We determine the thickness of a film with (10-10) faces at which ZnSe (wurtzite) has a minimum direct gap of 2.65 eV. The tolerance is 0.03 eV. Calculations use HSE06@PBE as implemented in GPAW. Structural relaxation preceded these calculations and used PBEsol. Calculations are available only at 3.4, 6.9, 10.3 and 13.8 Å.

The first run, at 6.9 Å, gives 2.87 eV. This is above the target. We probe a second setting, 3.4 Å, to find the trend. The result is 3.30 eV. The last step went the wrong way. We move to the other side, to 10.3 Å. It gives 2.74 eV. The last step approached the target without reaching it. We push on to 13.8 Å and obtain 2.66 eV. The target, 2.65 eV, is thus met within the tolerance. In total the search took four runs.

The table below gives every run in chronological order.

```
thickness (Å),minimum direct gap (eV)
6.9,2.87
3.4,3.30
10.3,2.74
13.8,2.66
```